At what biaxial strain in the (001) plane does Cs3I2Br (I4/mmm) reach a density of 3.721 g/cm³, to within 0.008 g/cm³? Calculations with r2SCAN in GPAW can settle this. For this one, runs can be done at -2.25, -1.5, -0.75 and 0 % and nowhere in between.

A first calculation at -0.75 % comes out at 3.669 g/cm³. At this point the result is too low. The physics helps here: stretching a crystal usually lowers its density. So -2.25 % is the sensible next step, and it returns 3.771 g/cm³. The linear estimate through the last two runs is about -1.51 %. Running the nearest setting, -1.5 %, gives 3.719 g/cm³. That meets the target within the tolerance, and the search ends here.